Question: which biaxial strain in the (0001) plane brings the band gap of W2TeSe2S (P3m1) to 0.591 eV, within 0.020 eV? We use rev-vdW-DF2 calculations in Quantum ESPRESSO to find out. Pick the setting from this list: -0.8, 0, +0.8 and +1.6 %. Other values cannot be run.

Run 1 is at +1.6 %. We get 0.294 eV.

Our first run took an end setting. The value came out too low. So we can only move in one direction. We try 0 % and get 0.582 eV. This is within the tolerance, so the search ends.